### Finding the right biaxial strain in the (0001) plane for the elastic constant C33 of Zn2TeS (P3m1)

To find the biaxial strain in the (0001) plane at which Zn2TeS (P3m1) has an elastic constant C33 of 137.9 GPa (within 0.8 GPa), I did a series of PBEsol runs with Quantum ESPRESSO. I should mention that I'm limited to -3, -2, -1 and 0 %, and runs at any other setting aren't possible.

At −1 %, the starting point, the result was 126.8 GPa. Since the result is below the target and one run says nothing about the direction, I ran a second calculation at 0 %, which came to 121.2 GPa.

Fitting a straight line to the last two runs points to about −3.0 %. The run at −3 %, as close to that as the settings allow, gave 138.1 GPa. That falls within the tolerance, so no further runs were needed.